The question is at which share of Al replaced by Ga the density of Sc4Al3InN8 (P2/m) reaches 5.9 g/cm³, within 0.1 g/cm³. Calculations with PET-OMAD-S in UPET 0.3.1 answer it. No settings other than 0, 33.3, 66.7 and 100 % were accessible to the calculations.

A first calculation at 33.3 % gives 5.2 g/cm³.

The value falls short of the target, and the way to go is not yet known. A run at 0 % gives 4.9 g/cm³.

The last step went the wrong way, so the next run is at 100 %, on the other side. It gives 5.9 g/cm³.

With this value inside the tolerance, no further runs are needed.